### Choosing strain along [11-20] under uniaxial stress to set the transverse strain of Mo2TeSe3 (P3m1)

The aim is to find the strain along [11-20] under uniaxial stress at which Mo2TeSe3 (P3m1) has a transverse strain of -0.447 %, to within 0.050 %. I use PBE+D3(BJ) in VASP. The settings I can compute are limited to -2.4, -1.2, +1.2 and +2.4 %.

Run one, at +1.2 %: -0.229 %.

Result so far: too high. It is known that a crystal that is stretched in one direction usually shrinks across it, which points to +2.4 %. That run gives -0.466 %.

This result lies within the tolerance of the target, and I stop after two runs.

By interpolation, the setting for exactly -0.447 % is about +2.30 %.